I looked among 14 crystals that contain magnesium for a mean nearest-neighbour distance of 3.0700 Å, within 0.0500 Å. The mean nearest-neighbour distance was calculated for one candidate after another, with PBEsol in VASP 6.6.1. The table below gives the known mean atomic mass of every candidate.

```
candidate      structure  mean atomic mass (u)
MgPbSeS           P4/mmm                  85.6
Mg4Se3S             P3m1                  45.8
MgFe2O4           spinel                  28.6
Mg2H3F              Imma                  11.8
Ca2Mg4Se3S3         P2/m                  42.5
Mg3Bi         Cu3Au type                  70.5
Mg4Sc2NbVSb4        C222                  68.2
SrMg4Si3          P4/mmm                  33.6
MgZrRuSn           F-43m                  83.8
Na2Mg2CS            Pmm2                  23.1
Mg4ZrGeO8            I-4                  27.8
SrMg3Se4           Pm-3m                  59.6
MgIn                R-3m                  69.6
Mg3BeSeS3            R3m                  32.1
```

For crystals that contain magnesium, earlier results indicate that a higher mean atomic mass mostly goes with a larger mean nearest-neighbour distance, and I chose the candidates with this in mind. The first candidate is SrMg4Si3, and its mean nearest-neighbour distance comes out as 2.7244 Å. Since the result is too low, the next candidate has a higher mean atomic mass. I chose SrMg3Se4 (59.6 u), which gives 2.8516 Å. That is too low, so I turned next to a crystal with a higher mean atomic mass: MgIn, whose mean atomic mass is 69.6 u. It gives 3.0685 Å. This is the crystal sought, with a value that matches 3.0700 Å within the tolerance.